**Setting share of Zr replaced by V so that ZrWSi (P-62m) has the wanted density of states near the Fermi level**

Question: at which share of Zr replaced by V does the density of states near the Fermi level of ZrWSi (P-62m) reach 0.652 states/eV per atom, within 0.010 states/eV per atom? Answered with r2SCAN calculations in GPAW 26.7.0. The available settings are 0, 33.3, 66.7 and 100 %, and no runs can be made at other values.

The first run, at 0 %, gives 0.796 states/eV per atom. With the first run at one end of the range and its value too high, there is only one direction left to search. 66.7 % comes next and yields 0.538 states/eV per atom. A straight line through the last two runs reaches the target at about 37 %. Nearest available setting: 33.3 %, giving 0.658 states/eV per atom. This is within the tolerance, so the search ends.